**Screening germanium-doped crystals for a specified maximum gap near the Fermi level**

Target: a maximum gap near the Fermi level of 2.230 eV ± 0.090 eV. Candidates: 10 germanium-doped crystals. Method: LDA, VASP, one candidate per run.

The table below lists the change in volume per atom of each candidate, taken from earlier calculations.

```
candidate,crystal structure,defect,change in volume (%)
Al3AsP2,I-4m2,"Ge-doped, cell of 30 atoms",-0.2
AlGaSbAs,P3m1,"Ge-doped, −2% biaxial strain in the (0001) plane, cell of 36 atoms",-0.2
Al3GaSb4,P-4m2,"Ge-doped, cell of 32 atoms",-1.4
Mg2SiSnN4,I-4,"Ge-doped, cell of 32 atoms",1.3
Al5Ga3N8,Cm,"Ge-doped, cell of 32 atoms",1.1
GaInO3,R3c,"Ge-doped, cell of 40 atoms",-0.3
AlInO3,R3c,"Ge-doped, cell of 40 atoms",-0.4
Mg2AlGa3O8,Imm2,"Ge-doped, cell of 28 atoms",1.6
AlGa5AsP5,Pm,"Ge-doped, cell of 24 atoms",0.4
SiO2,P4_2/mnm,"Ge-doped, cell of 24 atoms",2.3
```

Within germanium-doped crystals, the change in volume per atom and the maximum gap near the Fermi level have so far tended to rise together, those with a larger change in volume per atom mostly having a larger maximum gap near the Fermi level. This informs the selection.

The calculation of Ge-doped Mg2AlGa3O8, as first candidate, yields 2.594 eV. Since the value lies above the target, Ge-doped Mg2SiSnN4 is chosen for its smaller change in volume per atom of 1.3 %. Its result is 2.193 eV. That identifies the crystal in question, and the search stops here.